Which biaxial strain in the (11-20) plane gives CaSi2 (CdI2 type) a mean nearest-neighbour distance of 2.519 Å, within 0.002 Å? To find out, we calculate the mean nearest-neighbour distance with LDA in CP2K 2026.2 at several settings. We can carry out runs at -2.25, -1.5, -0.75 and 0 % and at no other settings.

The first run, at 0 %, gives 2.568 Å. So far the value is too high. Physics gives a clear hint here: stretching a crystal usually moves its atoms apart. Following that hint, we move to -0.75 % and obtain 2.551 Å. A linear estimate from the last two runs puts the target near -2.16 %. The nearest setting we can use is -2.25 %, and it gives 2.519 Å. That is close enough to the target of 2.519 Å, so we stop.